For WSi2 (I4/mmm), the volume per atom depends on the biaxial strain in the (001) plane. The aim is to find the setting that gives 13.16 Å³ within a tolerance of 0.02 Å³, and PBE calculations in Quantum ESPRESSO are used for this. It is assumed that runs are possible at -2.25, -1.5, -0.75 and 0 % and at no other settings.

At 0 %, the calculation yields 13.66 Å³. It is known that stretching a crystal usually gives it more volume. With the current value too high, the setting is therefore moved to -0.75 %, and 13.49 Å³ is obtained. Drawing a straight line through the two most recent results places the target at about -2.21 %. The calculation is carried out at -2.25 %, the setting closest to this, giving 13.17 Å³. The target of 13.16 Å³ is thus met within the tolerance, and the search is complete after three runs.